To establish the biaxial strain in the plane normal to [001] that gives ZnS (zinc blende) a band gap of 1.77 eV, within 0.01 eV, a series of PBE calculations is run in the unnamed plane-wave code. Calculations are available only at -0.83, 0, +1.12, +2.45 and +3.05 %.

At 0 %, the starting point, the calculation gives 2.01 eV.
The value is too high, and one run alone does not indicate the direction of change. A second run at +2.45 % is therefore made, giving 1.81 eV.
On a linear estimate from the last two points, the target would be met at about +2.94 %. A run at +3.05 %, the nearest setting available, gives 1.77 eV.
This satisfies the tolerance. The search therefore ends, having required three runs in total.